For NiPtTe2 (R3m), we look for the biaxial strain in the (0001) plane that gives an in-plane stress of 1.1 GPa (within 0.2 GPa). Calculations with PBEsol in GPAW 26.7.0 will tell us. Keep in mind that we cannot pick any setting we like. Runs exist for -1.6, -0.8, +0.8 and +1.6 % and nothing else.

Our starting point is +1.6 %. There the value is 2.5 GPa. We are too high at the moment. Recall that more stretching needs more tensile stress. This points us to -0.8 %, which gives -1.2 GPa. A linear estimate gives about +0.69 %. We pick +0.8 %, the closest available setting. The run gives 1.2 GPa. That meets the tolerance. No further runs are needed.